The Debye temperature across crystals that contain iodine and the choice of a candidate

Which of 12 crystals that contain iodine has a Debye temperature of 244.6 K, to within 5.0 K? To answer this, the Debye temperature is calculated candidate by candidate with PET-OMAD-S, using UPET.

For every candidate the mean atomic mass is known in advance, and it is given in the table below.

\begin{tabular}{lr}
\hline
candidate & mean atomic mass (u) \\
\hline
K4HI3 (Pm-3m) & 67.26 \\
Ca6As2PI3 (C2/m) & 66.83 \\
CsHgIBr2 (P4/mmm) & 124.04 \\
SrIF (P4/nmm) & 77.84 \\
Cu2IBr (P-4m2) & 83.47 \\
ScSnSe2I (I-4m2) & 89.70 \\
CsRbGeI5Br (Imm2) & 111.71 \\
RbIO3 (R3m) & 52.07 \\
Cd4P6ICl (C2) & 66.49 \\
Mg4IBr7 (Cm) & 65.29 \\
Ba4I7Cl (Pm) & 122.76 \\
Na6CdI8 (Fm-3m) & 84.37 \\
\hline
\end{tabular}

Earlier results for crystals that contain iodine show that those with a higher mean atomic mass mostly have a lower Debye temperature, and this guides the choice of the next candidate.

The search starts with Ba4I7Cl, whose Debye temperature is calculated to be 118.2 K. The result is below the target, so we continue with Ca6As2PI3, a candidate with a lower mean atomic mass (66.83 u), and obtain 245.5 K. That agrees with the target of 244.6 K closely enough, so this is the crystal in question, and the search stops.